**Which biaxial strain in the (010) plane gives MoB (Cmcm) the wanted mean nearest-neighbour distance**

The mean nearest-neighbour distance of MoB (Cmcm) is to be brought to 2.074 Å (tolerance 0.001 Å) by varying the biaxial strain in the (010) plane. Each run uses r2SCAN in the unnamed plane-wave code. Settings that can be run are limited to -0.5, 0, +0.5 and +1 %.

The first calculation, at 0 %, yields 2.081 Å.

With the value too high, −0.5 % is taken next, since stretching a crystal usually moves its atoms apart. Obtained: 2.074 Å. The target was 2.074 Å, and this result is within tolerance. Done.